Which of 9 crystals of space group P6_3/mmc has a maximum zone-centre phonon frequency without LO shift of 189.8 cm⁻¹, within 20.0 cm⁻¹? The maximum zone-centre phonon frequency without LO shift is calculated with r2SCAN in the unnamed plane-wave code, one candidate at a time.

For each candidate, previous calculations provide the volume per atom, as shown below.

| candidate | volume per atom (Å³) |
|---|---|
| Sc2Ge | 19.53 |
| V4SiC3 | 10.07 |
| MoAs | 16.17 |
| MoP | 14.44 |
| CsCdBr3 | 35.27 |
| MoN | 9.99 |
| ZrBi | 26.81 |
| Nb2PC | 13.66 |
| Li3P | 14.63 |

Within crystals of space group P6_3/mmc, earlier data show that crystals with a larger volume per atom mostly have a lower maximum zone-centre phonon frequency without LO shift. This is used to direct the search.

The calculation for Nb2PC, the first candidate, gives a maximum zone-centre phonon frequency without LO shift of 602.2 cm⁻¹. Since the result is too high, ZrBi is chosen next for its larger volume per atom of 26.81 Å³. The result is 180.5 cm⁻¹. This matches the target of 189.8 cm⁻¹ within the tolerance, so the search is complete.